### The share of Sb replaced by As that gives AlGa2Sb3 (Cm) a chosen volume per atom

This search looks for the share of Sb replaced by As that brings the volume per atom of AlGa2Sb3 (Cm) to 26.48 Å³. A deviation of up to 0.30 Å³ is accepted. All runs use PET-OMAD-S in UPET. Runs were possible only at the settings 0, 33.3, 66.7, 83.3 and 100 %.

At 0 %, the calculation yields 28.72 Å³.
Since the first setting lies at one end of the range, a result that is too high leaves only one side open. The search moves to 66.7 %. This run gives 24.63 Å³.
The last two runs suggest, on a straight line, a setting of about 37 %. The closest available choice is 33.3 %, which gives 26.60 Å³.
The result is within the tolerance. No further runs are needed.